Sought: the biaxial strain in the (010) plane at which SiGe2Sn (Pmm2) has a mean nearest-neighbour distance of 2.499 Å, within 0.001 Å. Calculations with GFN1-xTB in tblite 0.8.0. Runs are possible only at -3, -2, -1 and 0 %.

At 0 % the value is 2.521 Å. The result is too high, and stretching a crystal usually moves its atoms apart. The search therefore continues with −2 %, giving 2.505 Å.

A straight line through the last two results points to about −2.7 %. The nearest setting, −3 %, gives 2.499 Å. The search is complete after three runs, as this result lies within tolerance.

Below are all runs, in the order they were made.

| strain (%) | mean nearest-neighbour distance (Å) |
|---|---|
| 0 | 2.521 |
| −2 | 2.505 |
| −3 | 2.499 |